The lattice parameter a of MnGaCo2 (Heusler) as a function of the pressure

For MnGaCo2 (Heusler), the lattice parameter a depends on the pressure. The aim is a lattice parameter a of 5.60 Å, within 0.01 Å. We calculate it with PBEsol in Quantum ESPRESSO. Calculations are available only at the following settings: 0, 4, 8 and 12 GPa.

At 0 GPa, the starting point, the value is 5.63 Å. The current value is too high. We recall that pressure usually shortens the lattice parameters. This points to 8 GPa as the next setting, and the calculation gives 5.57 Å. Drawing a straight line through the last two points, we expect the target near 4.0 GPa. The run at 4 GPa, the nearest setting, gives 5.60 Å. That value falls within the tolerance, and the search stops here.